At which pressure does the volume per atom of Si3Ge7 (R3m) come to 21.81 Å³, within a tolerance of 0.03 Å³? To answer this, a series of Tersoff calculations was run in LAMMPS 22 Jul 2025. Calculations are available only at 0, 0.5, 1 and 2 GPa, so the answer can be given only in terms of these settings.

The first setting tried is 2 GPa, which gives 21.30 Å³. The value obtained so far is too low, and since pressure lowers the volume per atom, the next run was placed at 0.5 GPa, which gave 21.67 Å³. A straight line through the last two runs reaches the target at about -0.07 GPa. The nearest available setting is 0 GPa, which gives 21.81 Å³. No further calculation is required, as this result already lies within the tolerance.